Among 11 crystals of four elements, I looked for one with a mean nearest-neighbour distance of 2.483 Å to within 0.030 Å, running rev-vdW-DF2 in VASP 6.6.1 on one candidate after the other. Here is the mean atomic mass for all candidates, which was known beforehand.

```json
[
  {"candidate": "AlB5P2N4", "structure": "P3m1", "mean atomic mass (u)": 16.6},
  {"candidate": "SiSnS2F2", "structure": "Pmn2_1", "mean atomic mass (u)": 41.5},
  {"candidate": "Sr2Zr2Te3Se3", "structure": "Amm2", "mean atomic mass (u)": 97.7},
  {"candidate": "Mg2CdSnO4", "structure": "Pmm2", "mean atomic mass (u)": 43.0},
  {"candidate": "AlAuBi2Se5", "structure": "P3m1", "mean atomic mass (u)": 115.2},
  {"candidate": "Au2Rh2TeC", "structure": "P4mm", "mean atomic mass (u)": 123.2},
  {"candidate": "SnAs2Se5C", "structure": "P3m1", "mean atomic mass (u)": 75.0},
  {"candidate": "NbWSe2S2", "structure": "Pm", "mean atomic mass (u)": 83.1},
  {"candidate": "HfVTe2S2", "structure": "P2/m", "mean atomic mass (u)": 91.5},
  {"candidate": "Ti2PtSe4S2", "structure": "P3m1", "mean atomic mass (u)": 74.5},
  {"candidate": "Ca3Cu2Cl2O4", "structure": "I4/mmm", "mean atomic mass (u)": 34.7}
]
```

For crystals of four elements, earlier results link a higher mean atomic mass to a larger mean nearest-neighbour distance in most cases. This is used to pick the next candidate. First up is SiSnS2F2. Its mean nearest-neighbour distance comes out at 2.007 Å. To bring the value up, the next candidate has a higher mean atomic mass: HfVTe2S2 (91.5 u). The result is 2.547 Å. Linearly, the last two results point to a mean atomic mass near 85.6 u. The next candidate is NbWSe2S2, whose mean atomic mass of 83.1 u is nearest, and it gives 2.485 Å. The value is acceptably close to 2.483 Å, which makes this crystal the answer.